The aim is to find which of 13 crystals of space group Fm-3m that contain oxygen has a longitudinal speed of sound of 5.712 km/s, within 0.080 km/s. The longitudinal speed of sound is calculated with PET-OMat-S in UPET, one candidate at a time. The table lists the known mean atomic mass of every candidate.

| candidate | mean atomic mass (u) |
|---|---|
| Ba2CaTeO6 | 54 |
| BaCaMn2O6 | 38 |
| Sr2PdWO6 | 56 |
| SrFeRu2O6 | 44 |
| Sr2GaBiO6 | 55 |
| WMoO6 | 47 |
| Ba2FeTeO6 | 55 |
| MnCo6O8 | 36 |
| Ba2TaRuO6 | 65 |
| Nd2AlFeO6 | 47 |
| LaAl2FeO6 | 34 |
| MnZn6O8 | 38 |
| BaSrZr2O6 | 50 |

Among crystals of space group Fm-3m that contain oxygen, a higher mean atomic mass has mostly gone with a lower longitudinal speed of sound in earlier results. The search uses this as a guide. The longitudinal speed of sound of Nd2AlFeO6, the first candidate, comes out as 7.073 km/s. The value is above the target. A candidate with a higher mean atomic mass, Sr2PdWO6 at 56 u, gives 5.365 km/s. The last two results, joined by a straight line, point to a mean atomic mass of about 54 u. The nearest candidate left is Ba2CaTeO6 (54 u), which gives 5.683 km/s. Ba2CaTeO6 gives 5.683 km/s and so meets the target, after three runs.